Using PBEsol in the unnamed plane-wave code, we searched for the pressure that brings the mean nearest-neighbour distance of ZnCu2PbSe4 (I-4) to 2.37 Å, with a tolerance of 0.01 Å. The calculations could only be carried out at 0, 2, 4 and 6 GPa, so the answer has to be read from these settings.

The first run, at 0 GPa, gave 2.43 Å. Since pressure usually brings the atoms closer together, and the value found so far was too high, the search shifted to 4 GPa, where the result was 2.39 Å. A linear estimate from the latest two points places the target at roughly 6.0 GPa, and the run at the nearest setting, 6 GPa, returned 2.37 Å. Since this is within the tolerance, the search was complete.